Co2B (I4/mcm): finding the biaxial strain in the (001) plane that gives the wanted mean nearest-neighbour distance

Question: at which biaxial strain in the (001) plane does the mean nearest-neighbour distance of Co2B (I4/mcm) reach 2.106 Å, within 0.001 Å? Calculations with PET-OMat-S in UPET are used to find out. Runs can be done only at -1.5, 0, +1.5 and +3 %.

Beginning with +3 %, the value comes out at 2.130 Å. Stretching a crystal usually moves its atoms apart. With the value too high, that points to +1.5 % as the next setting. Result: 2.126 Å. Not yet at the target, though the trend is right. At 0 % the result is 2.122 Å. The step helped but fell short. Next is -1.5 %, with 2.106 Å. Close enough to 2.106 Å. Stopped after four runs.